LiZnP (half-Heusler): pressure needed for a given mean nearest-neighbour distance

At which pressure does LiZnP (half-Heusler) have a mean nearest-neighbour distance of 2.330 Å? Tolerance 0.005 Å. Runs use PBEsol+D3(BJ) in GPAW. The available settings are 0, 4, 8 and 12 GPa. Nothing in between can be run.

Run 1, at 0 GPa, gives 2.426 Å. Value too high at this point. Pressure usually brings the atoms closer together, so we try 4 GPa next. The run gives 2.389 Å. By a straight line through the last two points, the target lies at about 10.4 GPa. The run at 12 GPa, the closest setting available, gives 2.331 Å. That is within the tolerance. We stop here.

The runs above, listed in order:

| pressure (GPa) | mean nearest-neighbour distance (Å) |
|---|---|
| 0 | 2.426 |
| 4 | 2.389 |
| 12 | 2.331 |